Goal: find which of 11 crystals that contain tellurium has a maximum zone-centre phonon frequency without LO shift of 535.2 cm⁻¹, within 20.0 cm⁻¹. We calculate the maximum zone-centre phonon frequency without LO shift one candidate at a time with MACE-MPA-0 in MACE 0.3.16.

Each candidate's bulk modulus is known from previous calculations and listed below.

```
candidate          bulk modulus (GPa)
SrPtTeO6 (P312)                  93.7
Co10B4TeC (I422)                237.8
MgCd4Te5 (Imm2)                  32.9
Sn3Te2 (P2_1/m)                  31.2
Sr2CuTeO6 (Fm-3m)               116.0
Mg4CdTeS4 (R3m)                  47.1
TaTeO (Cmmm)                    119.1
CuGe3Te4 (Cmmm)                  49.8
Sb4Te5Se (Cm)                    19.5
Eu2TeS (P4/mmm)                  41.8
Zn4TeS3 (Cm)                     58.8
```

Earlier results for crystals that contain tellurium show that those with a higher bulk modulus mostly have a higher maximum zone-centre phonon frequency without LO shift, which helps pick the next candidate.

The first run is Sn3Te2, giving 116.4 cm⁻¹.

Below target. Next is TaTeO, with a higher bulk modulus (119.1 GPa). Result: 544.4 cm⁻¹.

This one fits 535.2 cm⁻¹ within the tolerance, so the search ends here after two runs.